This part concerns NiPt (P2). Using PBE calculations in VASP, I search for the strain along [001] under uniaxial stress at which its transverse strain is -0.5 %, give or take 0.1 %. I have set up calculations at -1.6, -0.8, +0.8 and +1.6 % only. Settings between these values are not possible.

I started at -0.8 %, which gives 0.2 %. The value so far was too high. Since a crystal that is stretched in one direction usually shrinks across it, I moved to +1.6 %, on the side this points to, and obtained -0.5 %. This is within the tolerance, so I stopped the search after two runs.